The question is at which biaxial strain in the (100) plane the in-plane stress of Mg2ZnCdO4 (C2/m) reaches -3.6 GPa, within 0.6 GPa. Calculations with r2SCAN in the unnamed code answer it. Values can be obtained at -2, -1, +1 and +2 %, but not in between.

The search starts at +1 %. This gives 3.0 GPa.

The next run uses -2 % and gives -6.8 GPa. This choice follows from the last result, which was too high, and from the fact that more stretching needs more tensile stress.

By a linear estimate from the last two runs, the target lies at about -1.0 %. The next run is at -1 %, the closest setting. It gives -3.2 GPa.

This is within the tolerance. The search ends here.